r2SCAN calculations in the unnamed plane-wave code are used to identify, among 12 crystals that contain tellurium, a crystal whose band gap equals 0.601 eV within 0.080 eV. One candidate is calculated at a time.

The following table lists the candidates together with their mean nearest-neighbour distance, taken from earlier calculations.

```
candidate,structure,mean nearest-neighbour distance (Å)
Sc2TeS2,Immm,2.6368
Li5AgTe3,P-62m,2.7614
Ga2TeSe2,I4_1md,2.4535
GaInAg2TeSe3,P1,2.5334
Cd3Pb3Te5S,Pmmm,3.0497
MgZnAlCuTe4,I-4,2.6383
InPb4Te5,I4/mmm,3.2239
SrCuTeF,P4/nmm,2.5829
NaLiTe,P4/nmm,2.9173
Al2Cu2TeS3,C2,2.3228
ZnTe,rock salt,2.8644
MgCd4Te4Se,R3m,2.7717
```

Earlier results for crystals that contain tellurium show that a larger mean nearest-neighbour distance mostly goes with a smaller band gap, and this trend is used to guide the choice of candidates. The search begins with ZnTe, for which a band gap of 0.000 eV is calculated. The result lies below the target, and the next candidate is therefore Li5AgTe3, whose mean nearest-neighbour distance is smaller at 2.7614 Å. A value of 0.614 eV is obtained. The target of 0.601 eV is thus met by this crystal, and no further candidates were examined.